### Which of the crystals that contain magnesium has the desired bulk modulus?

The aim was to find, among 11 crystals that contain magnesium, a crystal whose bulk modulus is 55.0 GPa to within 4.0 GPa. Each candidate was calculated separately using PBEsol in the unnamed plane-wave code.

For each candidate, the mean nearest-neighbour distance from earlier calculations is as follows.

```
candidate       structure  mean nearest-neighbour distance (Å)
MgZn2O3            P6_3mc                                1.971
Mg2Ge        antifluorite                                2.756
MgZnCuO3             P3m1                                1.949
Ca3LiMgB3N6          R-3m                                1.718
Mg3InC              Pm-3m                                2.413
MgZr2BrN3          P4/mmm                                2.242
MgCdPb2P4             I-4                                2.557
CaMgSe2              C2/m                                2.674
Mg2Sb3AsO12          Cmm2                                1.942
Mg2SeS               R-3m                                2.641
Sr3MgO4            P4/mmm                                2.302
```

Among crystals that contain magnesium, a larger mean nearest-neighbour distance has generally gone together with a lower bulk modulus in earlier results. The selection here is guided accordingly.

1. For the first candidate, MgZnCuO3, the bulk modulus comes out as 137.1 GPa.
2. Since the result is above the target, I chose a crystal with a larger mean nearest-neighbour distance, namely MgCdPb2P4 (2.557 Å), which gave 54.8 GPa.

This crystal is accordingly the one that was being looked for, and no further candidates need to be examined.